Our goal here: a volume per atom of 30.743 Å³ for AlGaIn4Sb4As2 (Cm), within 0.040 Å³, by choosing the right biaxial strain in the (010) plane. All runs are done with PET-MAD-S 1.6 in UPET. Calculations are limited to this set: -1, -0.5, 0, +0.5 and +1 %.

The first setting is 0 %, which gives 30.542 Å³.

A value that is too low has to be corrected, and because stretching a crystal usually gives it more volume, the correction means going to +0.5 %. That run gives 30.760 Å³.

This is within the tolerance of the target, so the search stops here.

Between the runs, an interpolation puts exactly 30.743 Å³ at roughly +0.461 %.